The question here is which of 12 crystals of three elements has a mean nearest-neighbour distance of 1.99 Å, within 0.03 Å. The mean nearest-neighbour distance was calculated with PET-MAD-S 1.6+D3(BJ) in UPET 0.3.1, for one candidate at a time. Before the search, the mean atomic mass of each candidate was already available. It is listed below.

\begin{tabular}{lrr}
\hline
candidate & structure & mean atomic mass (u) \\
\hline
GaIn5P6 & P-4m2 & 69.1 \\
Hf3SiO8 & P2/m & 57.6 \\
ZnGeN2 & R3m & 41.5 \\
Al4As3P & P-43m & 45.5 \\
Hf3TiO8 & P-4m2 & 59.3 \\
Sc3GaN4 & Cmmm & 32.6 \\
GaInO3 & P6\_3/mmc & 46.5 \\
Ba3CaCl8 & Pm-3m & 61.3 \\
In4N3Cl3 & Cm & 60.8 \\
Cd2TeSe & P-4m2 & 107.8 \\
Ru4Ge3Pb & R3 & 103.7 \\
HfSeS & Cm & 96.5 \\
\hline
\end{tabular}

Earlier results for crystals of three elements show that those with a higher mean atomic mass mostly have a larger mean nearest-neighbour distance. We use this to guide the choice of candidates.

1. For the first candidate, HfSeS, the calculation yields a mean nearest-neighbour distance of 2.58 Å.
2. This is above the target, so we turned to Hf3SiO8, whose mean atomic mass of 57.6 u is lower. Its result is 1.95 Å.
3. From the last two results, a straight line suggests a mean atomic mass of about 60.1 u. The nearest candidate still available is In4N3Cl3, with 60.8 u, and its result is 2.21 Å.
4. This is too high, so the next candidate should have a lower mean atomic mass. We chose Hf3TiO8, with a mean atomic mass of 59.3 u, which gives 2.01 Å.

The search is complete: this is the crystal being looked for.